**Locating a crystal with a set effective electron mass among crystals that contain zinc**

Task: find which of 12 crystals that contain zinc has an effective electron mass of 0.283 mₑ, within 0.010 mₑ. The effective electron mass is calculated for one candidate at a time with AM05 in VASP 6.6.1. Relaxation of the structures had been done separately with PBEsol. Table of band gaps for all candidates, taken from earlier calculations:

| candidate | band gap (eV) |
|---|---|
| Mg3Zn2O5 (R-3m) | 2.422 |
| Mg2ZnCdO4 (P4mm) | 0.678 |
| MgZnCd4Te4Se2 (P3m1) | 0.561 |
| ScZnAlO4 (R3m) | 2.581 |
| ScZnGaO4 (R3m) | 1.817 |
| HfZnCdSnO6 (R3) | 2.272 |
| Mg2ZnGeO4 (P4mm) | 0.700 |
| ScZnInO4 (R3m) | 1.896 |
| Zn3Te2Se (C222_1) | 1.244 |
| Zn2Cd2TeSe2S (P3) | 0.953 |
| Zn4TeS3 (Cm) | 0.957 |
| MgZnSi2N4 (Pc) | 3.583 |

In earlier results for crystals that contain zinc, band gaps and effective electron masses mostly moved in the same direction: a larger band gap, a larger effective electron mass. This trend guides the selection here.

First candidate: ScZnInO4. Calculated effective electron mass: 0.266 mₑ. The result is too low. HfZnCdSnO6, with a larger band gap (2.272 eV), follows and gives 0.282 mₑ. The search ends here with this crystal. Total: two runs.